Question: which of 11 crystals that contain tin has a band gap of 1.004 eV, within 0.100 eV? We calculate the band gap with LDA in SIESTA, one candidate at a time. The crystal structures were relaxed beforehand with r2SCAN, a different method from the one used here.

Each candidate with its mean atomic mass, which we already have:

| candidate | structure | mean atomic mass (u) |
|---|---|---|
| BaSrHfSnO6 | R-3m | 61.8 |
| Cu2AuSn | Heusler | 110.7 |
| Ge5Sn3 | R3 | 89.9 |
| Sn2Bi2O7 | Fd-3m | 69.8 |
| KScSn2O6 | Amm2 | 41.7 |
| Sn2PN3 | P2_1 | 51.7 |
| Al2Ga2SnO8 | C2/m | 33.9 |
| HfCuSn | P6_3mc | 120.2 |
| SiGeSn2O8 | Imm2 | 38.8 |
| CsTl3Sn2Cl12 | P-4m2 | 78.3 |
| Cu4GeSnTe6 | Cm | 100.9 |

The choice is guided by earlier results for crystals that contain tin, in which a higher mean atomic mass mostly meant a smaller band gap.

SiGeSn2O8 first. Its band gap is 1.497 eV.

Since that is too high, we pick a crystal with a higher mean atomic mass, namely Sn2PN3 at 51.7 u. It gives 0.000 eV.

A linear estimate puts the required mean atomic mass at about 43.0 u. Among the remaining crystals KScSn2O6, at 41.7 u, is nearest. Its result is 1.000 eV.

This is the crystal that was sought, with a value matching 1.004 eV.